I look among 11 crystals that contain niobium for one with a density of states near the Fermi level of 0.326 states/eV per atom within 0.040 states/eV per atom, calculating each candidate in turn with RPBE in GPAW.

I list below the volume per atom of each candidate, as known from earlier calculations.

```
candidate,structure,volume per atom (Å³)
TaNbC2,P4/mmm,11.36
TiTaNbC3,I4mm,11.08
NbAlRu2,Heusler,14.99
NbC,P6_3/mmc,13.35
NbN,rock salt,10.87
NbPtRu2,Heusler,15.62
NbNiPt,Imm2,14.93
NbMo,R-3m,17.56
NbVC2,P4/mmm,10.42
NbC,rock salt,11.37
NbRu,CsCl type,16.15
```

In earlier results for crystals that contain niobium, the density of states near the Fermi level mostly rises with the volume per atom, so a larger volume per atom points to a higher density of states near the Fermi level. I picked candidates on that basis.

I start with NbC (P6_3/mmc), whose density of states near the Fermi level comes out at 0.470 states/eV per atom.

Since the value is above the target, I choose NbC (rock salt), whose volume per atom is smaller at 11.37 Å³. Its result is 0.376 states/eV per atom.

The result is too high. I move to a smaller volume per atom and try TiTaNbC3 (11.08 Å³), which gives 0.343 states/eV per atom.

It matches the target of 0.326 states/eV per atom, so the search ends with this crystal.